**Finding the share of Os replaced by Co that gives AlOs (CsCl type) a chosen volume per atom**

For AlOs (CsCl type), the volume per atom should reach 12.444 Å³, within 0.100 Å³. The share of Os replaced by Co needed is found with PET-OMAD-S in UPET. The choice is limited to 0, 25, 50, 75 and 100 %, since runs are possible only there.

The search starts at 75 %, which gives 11.900 Å³. The result lies below the target, and one run cannot tell which way to move. Trying 25 % gives 12.979 Å³. A linear estimate from the last two runs puts the target near 50 %. The closest available setting is 50 %, which gives 12.471 Å³. The target is reached at 50 %, where the value is 12.471 Å³.